**Search over strain along [010] under uniaxial stress for a chosen mean nearest-neighbour distance in MnFe2Ni9 (Cmmm)**

The question is which strain along [010] under uniaxial stress gives MnFe2Ni9 (Cmmm) a mean nearest-neighbour distance of 2.4883 Å, within 0.0009 Å. It is answered by calculations with PBE, carried out in the unnamed plane-wave code. Calculations are available only at the following settings: 0, +0.8, +1.6 and +2.4 %.

At 0 %, the first run yields 2.4948 Å.
With the first value too high at an end of the available range, all remaining settings lie on one side of it. Next comes +1.6 %, at which the result is 2.4825 Å.
The last two runs, joined by a straight line, point to about +0.85 %. The nearest setting that can be used is +0.8 %, giving 2.4888 Å.
This is within the tolerance, and the search ends after three runs.